## The ionisation energy of films that contain silicon and the selection of a candidate

Calculations with HSE06@PBE in GPAW 26.7.0 were made one candidate at a time to find which of 15 films that contain silicon had an ionisation energy of 9.7 eV, with a tolerance of 0.2 eV. The crystal structures had been relaxed beforehand with PBE. The band gap of each candidate was known from earlier calculations and is listed in the following table.

| candidate | crystal structure | film | band gap (eV) |
|---|---|---|---|
| ZnSiN2(010) | Pna2_1 | 6.3 Å | 3.667 |
| PtSiS(001) | P2_13 | 11.7 Å | 1.145 |
| HfSiO4(001) | P2_1/c | 7.5 Å | 4.931 |
| Si5Ge(100) | I-4m2 | 7.8 Å, H-capped | 1.901 |
| SiO2(0001) | P3_121 | 9.2 Å | 5.406 |
| SiC(110) | zinc blende | 12.3 Å, H-capped | 2.755 |
| SiGe5(11-20) | P3m1 | 6.1 Å, H-capped | 1.893 |
| GeSiC2(110) | I-42d | 11.1 Å, H-capped | 2.947 |
| Si3Ge(010) | Imm2 | 12.9 Å, H-capped | 1.187 |
| SiSn(10-10) | wurtzite | 7.4 Å, H-capped | 1.573 |
| Ge2SiN4(010) | P2_1/m | 4.6 Å | 1.594 |
| K2SiF6(110) | Fm-3m | 5.8 Å | 8.795 |
| SiSnC2(10-10) | P6_3mc | 5.8 Å | 1.074 |
| ZnSiO3(100) | C2/m | 11.8 Å | 3.062 |
| SnSiO4(100) | P-42_1m | 9.1 Å | 3.586 |

For films that contain silicon, earlier work had found that the ionisation energy tended to be higher when the band gap was larger. This served as a guide in choosing candidates.

1. A first calculation, for SiGe5(11-20), gave an ionisation energy of 5.0 eV.
2. The value lay below the target. The next candidate therefore had a larger band gap: K2SiF6(110), with 8.795 eV, which gave 10.1 eV.
3. The value lay above the target. The next candidate therefore had a smaller band gap: SiO2(0001), with 5.406 eV, which gave 9.8 eV.

This crystal matched the target, and the search was complete after three runs.